### Adjusting strain along [1-100] under uniaxial stress to reach a target band gap in LuAl3O6 (R3)

Target: a band gap of 4.83 eV for LuAl3O6 (R3), within 0.01 eV. Setting varied: strain along [1-100] under uniaxial stress. Method: PBE in the unnamed code. For this question, the choice is limited to -1.6, -0.8, 0, +0.8 and +1.6 %, since those are the only settings at which runs are possible.

The first run, at 0 %, gives 4.88 eV. Since the value is too high and one run says nothing about direction, we add a run at -1.6 %, which yields 4.94 eV. A straight line through the last two runs reaches the target at about +1.33 %. The nearest available setting is +1.6 %, which gives 4.78 eV. The last two runs suggest, by a straight line, a setting of about +0.60 %. At +0.8 %, the closest available, the result is 4.83 eV. This falls inside the tolerance, so no further runs are needed. In total the search took four runs.